Which of the crystals that contain carbon has the wanted bulk modulus

The target is a bulk modulus of 272 GPa, within 7 GPa. There are 12 crystals that contain carbon to choose from. Each is calculated in turn with PET-MAD-S 1.6 in UPET. For each candidate, earlier calculations provide the formation energy. These values are given in the table.

| candidate | structure | formation energy (eV/atom) |
|---|---|---|
| NbSiC2 | P6_3mc | 0.0033 |
| Ti2Mo2CN | Imm2 | -0.7379 |
| Ta2W3CN4 | I4/mmm | -0.3764 |
| TaNb2C3 | Cm | -0.3362 |
| VMoC2 | R3m | 0.1725 |
| In2CS | R-3m | 0.2536 |
| Si9Ge2C | P3m1 | 0.1892 |
| Si4Ge4SnC | Cm | 0.2021 |
| Zr3Hf3C4N2 | P321 | -1.2482 |
| SiSnC2 | P3m1 | 0.3708 |
| Ta2GeSnC2 | P3m1 | 0.2962 |
| Nb6SiC2N3 | Amm2 | -0.7154 |

Among crystals that contain carbon, a higher formation energy mostly goes with a lower bulk modulus. This follows from earlier results and guides the search. Ta2W3CN4 is the first candidate. It gives 311 GPa. The value exceeds the target. NbSiC2, whose formation energy is higher at 0.0033 eV/atom, is calculated next. It gives 200 GPa. The last two results, on a straight line, put the target near -0.2430 eV/atom in formation energy. The nearest remaining candidate, TaNb2C3 (-0.3362 eV/atom), gives 230 GPa. The screening stops here with no hit. By the guiding rule and the data so far, the formation energy of the wanted crystal should lie between -0.3764 eV/atom and -0.3362 eV/atom. Among the untried candidates, none has a formation energy in this window. The closest value came from Ta2W3CN4: 311 GPa.